Which of these 14 films with (110) faces has an ionisation energy of 8.136 eV, within 0.200 eV? We find out by calculating one candidate after another with HSE06@PBE in GPAW 26.7.0. The geometries come from an earlier relaxation with r2SCAN, not from the method used for the values.

Earlier calculations give the band gap for each candidate, as follows.

```
candidate     crystal structure    film  band gap (eV)
GaAgSe2(110)              I-42d   8.4 Å          2.368
K2SiF6(110)               Fm-3m   5.7 Å          8.901
BeSiAs2(110)              I-42d  11.3 Å          1.083
GaAs(110)           zinc blende  10.1 Å          1.390
TlI(110)              CsCl type   8.9 Å          2.313
PbSe(110)             rock salt   8.6 Å          1.680
Li2SiO3(110)             Cmc2_1  13.7 Å          6.221
CdSe(110)           zinc blende  11.0 Å          1.960
Rb2SiF6(110)              Fm-3m   9.2 Å          8.642
Na2Se(110)         antifluorite   9.7 Å          2.905
Nb2O5(110)                 C2/m  11.0 Å          4.278
InAgS2(110)               I-42d   8.4 Å          2.252
ZnS(110)            zinc blende   7.6 Å          3.630
AlPO4(110)               C222_1   5.1 Å          7.702
```

Among films with (110) faces, a larger band gap has mostly gone with a higher ionisation energy in earlier results, so the search uses that.

CdSe(110) first. Its ionisation energy is 6.221 eV. The result is below the target, so we move to a larger band gap. Nb2O5(110) has 4.278 eV and gives 7.842 eV. Too low, so we go to a larger band gap: Li2SiO3(110) (6.221 eV), which gives 8.151 eV. So Li2SiO3(110) is the answer, with 8.151 eV. We needed three runs.